For BaSrHf2O6 (P4/mmm), we vary the biaxial strain in the (110) plane until the maximum zone-centre phonon frequency without LO shift matches 696.16 cm⁻¹ to within 4.00 cm⁻¹, calculated with PBE in VASP. Only the settings -0.8, 0, +0.8 and +1.6 % are admissible for the calculations.

The first run, at 0 %, gives 750.47 cm⁻¹. With the result above the target and only one point available, a run at +0.8 % tests the direction. It returns 723.52 cm⁻¹. Drawing a straight line through the last two results points to about +1.61 %. The run at +1.6 %, closest to this, gives 697.36 cm⁻¹. This value falls inside the tolerance, which concludes the search.

All runs described above are listed below in the order performed.

```
strain (%)  max. phonon at Γ, no LO shift (cm⁻¹)
0                                         750.47
0.8                                       723.52
1.6                                       697.36
```